Among 8 crystals of space group Imm2 that contain sulfur, we seek one whose effective hole mass is 0.26 mₑ, within 0.01 mₑ. Calculations with PBEsol in Quantum ESPRESSO check the candidates one at a time. For each candidate, the minimum direct gap comes from earlier calculations. They are listed here.

```
candidate   minimum direct gap (eV)
Zn2BeSe2S                      2.01
Mg7Se6S                        2.53
BeCd2SeS2                      1.51
Zn5TeSe3S                      1.01
Zn3Se2S                        1.42
Zn7SeS6                        1.76
ZnCd2SeS2                      1.00
ZnCd4Se3S2                     0.68
```

The choice follows a trend seen in earlier results for crystals of space group Imm2 that contain sulfur. In these crystals, the effective hole mass mostly rises with the minimum direct gap. A larger minimum direct gap usually means a larger effective hole mass.

We start with BeCd2SeS2. The result is 0.32 mₑ. That is too high. So the next crystal should have a smaller minimum direct gap. We pick Zn3Se2S, with 1.42 eV. It gives 0.26 mₑ. This is the crystal the search was looking for.